## Target minimum optical phonon frequency for TaMn2 (P6_3/mmc), varying the biaxial strain in the (0001) plane

For TaMn2 (P6_3/mmc), the biaxial strain in the (0001) plane is varied until the minimum optical phonon frequency is 85.7 cm⁻¹ within 0.8 cm⁻¹. Each run is a PBEsol calculation in the unnamed code. Runs are possible only at -1.6, -0.8, 0, +0.8 and +1.6 %.

The first run, at 0 %, gives 78.9 cm⁻¹. The value is below the target. A single run says nothing about direction, so +0.8 % is tried as well and gives 74.9 cm⁻¹. The last two runs give a linear estimate of about -1.36 %. Nearest available: -1.6 %, with 85.8 cm⁻¹. Close enough to 85.7 cm⁻¹, and the search stops here.

Full run list, in order:

| strain (%) | min. optical phonon at Γ (cm⁻¹) |
|---|---|
| 0 | 78.9 |
| 0.8 | 74.9 |
| -1.6 | 85.8 |